The question addressed here is which of 13 crystals of two elements reaches a minimum direct gap of 7.57 eV, allowing a deviation of 0.30 eV. Candidates were calculated singly with G0W0@r2SCAN in VASP 6.6.1. The geometries were taken from an earlier relaxation performed with r2SCAN+D3(BJ).

The known mean atomic masses of the candidates are as follows.

| candidate | structure | mean atomic mass (u) |
|---|---|---|
| WS2 | R3m | 83 |
| GaSe | P6_3mc | 74 |
| RuO4 | C2/c | 33 |
| SnF4 | C2/c | 39 |
| SiF4 | C2/c | 21 |
| AuCl3 | P2_1/c | 76 |
| AlSe | P6_3mc | 53 |
| MoF6 | Pnma | 30 |
| InSe | P6_3mc | 97 |
| GeF4 | C2/c | 30 |
| ZrS2 | R-3m | 52 |
| H11C19 | P2_1/c | 8 |
| PbF4 | C2/c | 57 |

Within crystals of two elements, the mean atomic mass and the minimum direct gap have mostly moved in opposite directions in earlier results, those with a higher mean atomic mass having a smaller minimum direct gap. The next candidate is chosen accordingly. The first candidate is ZrS2, whose minimum direct gap comes out as 2.56 eV. The next candidate is SiF4, selected for its lower mean atomic mass of 21 u, since the previous value was too low. Its result is 13.21 eV. Linear estimate from the last two points: target at a mean atomic mass of about 37 u. Closest remaining candidate: SnF4, at 39 u. Result: 6.70 eV. Linear estimate from the last two results: a mean atomic mass of about 37 u. The closest remaining candidate is RuO4, at 33 u. It gives 4.90 eV. Against the rule of thumb, RuO4 takes the result further from the target. This indicates that the mean atomic mass does not account for everything, and the search is continued. As the result falls short of the target, the search moves to a lower mean atomic mass. The next candidate, MoF6 (30 u), yields 7.61 eV. This is the crystal that was looked for, and the search concludes after five runs.